Among 13 films with (010) faces, one is sought whose electron affinity equals 3.02 eV within 0.07 eV. The candidates are calculated one after the other with r2SCAN in VASP 6.6.1.

The table below lists the band gap of each candidate, as obtained in earlier calculations.

```json
[
  {"candidate": "CuPbAsO4(010)", "crystal structure": "P-1", "film": "11.4 Å", "band gap (eV)": 2.30},
  {"candidate": "Mg2Zn2CdTe5(010)", "crystal structure": "Imm2", "film": "4.4 Å", "band gap (eV)": 2.54},
  {"candidate": "AlGaIn2P4(010)", "crystal structure": "Cm", "film": "6.1 Å", "band gap (eV)": 0.90},
  {"candidate": "AlIn2SbAs2(010)", "crystal structure": "Imm2", "film": "8.6 Å", "band gap (eV)": 1.00},
  {"candidate": "MgPbS2(010)", "crystal structure": "Pmmn", "film": "14.2 Å", "band gap (eV)": 1.66},
  {"candidate": "Pb5Se2S3(010)", "crystal structure": "Immm", "film": "9.2 Å", "band gap (eV)": 1.18},
  {"candidate": "CdPbAsP(010)", "crystal structure": "Cc", "film": "12.9 Å", "band gap (eV)": 0.40},
  {"candidate": "Zn5TeSeS3(010)", "crystal structure": "Imm2", "film": "3.9 Å", "band gap (eV)": 2.27},
  {"candidate": "ScAlIn2N4(010)", "crystal structure": "Cm", "film": "6.8 Å", "band gap (eV)": 1.68},
  {"candidate": "ZrO2(010)", "crystal structure": "P2_1/c", "film": "7.8 Å", "band gap (eV)": 2.54},
  {"candidate": "NaNO2(010)", "crystal structure": "Imm2", "film": "10.8 Å", "band gap (eV)": 2.32},
  {"candidate": "Al2GaBi3(010)", "crystal structure": "Imm2", "film": "13.5 Å", "band gap (eV)": 0.31},
  {"candidate": "Pb4Te2SeS(010)", "crystal structure": "C2/m", "film": "8.8 Å", "band gap (eV)": 1.38}
]
```

The choice is guided by earlier results for films with (010) faces: where the band gap is larger, the electron affinity mostly takes a smaller value. The first candidate is Al2GaBi3(010), whose electron affinity comes out as 4.07 eV. Since the value is too high, a candidate with a larger band gap is chosen, namely Pb5Se2S3(010) (1.18 eV). The calculation gives 3.43 eV. The last two results, joined by a straight line, point to a band gap of about 1.74 eV. The nearest candidate left is ScAlIn2N4(010) (1.68 eV), which gives 3.38 eV. To lower the result, the search moves to a larger band gap: Zn5TeSeS3(010), with 2.27 eV, gives 3.06 eV. This crystal therefore satisfies the condition, and the search ends after four runs.